The task is to find a crystal with a lattice thermal conductivity at 300 K of 11.3 W/(m K), within 0.9 W/(m K), among 10 crystals that contain antimony. Each candidate is calculated separately with PET-OMat-S+D3(BJ) in UPET 0.3.1. The following table gives the transverse speed of sound of the candidates. The values come from earlier calculations.

```
candidate       structure  transverse speed of sound (km/s)
In4SbP3             P-43m                             2.307
Al4Sb2AsP           I-42m                             3.015
Ga4In3Sb7             R3m                             1.943
AlSb          zinc blende                             2.579
Al2InSbP2            Imm2                             2.759
AlGaIn2Sb4          P-4m2                             2.003
Ga3InSb4            P-43m                             2.115
Ga4In2Sb3As3         P3m1                             2.261
Ga7Sb3As4             R3m                             2.454
Ga5InSb6             P3m1                             2.121
```

In earlier results for crystals that contain antimony, the transverse speed of sound and the lattice thermal conductivity at 300 K mostly rise together, so a higher transverse speed of sound points to a higher lattice thermal conductivity at 300 K. This rule informs the choice. We begin with AlGaIn2Sb4, which gives 9.4 W/(m K). The result falls short of the target. We therefore turn to Ga3InSb4, whose transverse speed of sound of 2.115 km/s is higher. Its value is 11.8 W/(m K). This meets the target of 11.3 W/(m K) within the tolerance. The crystal sought has been found after two runs.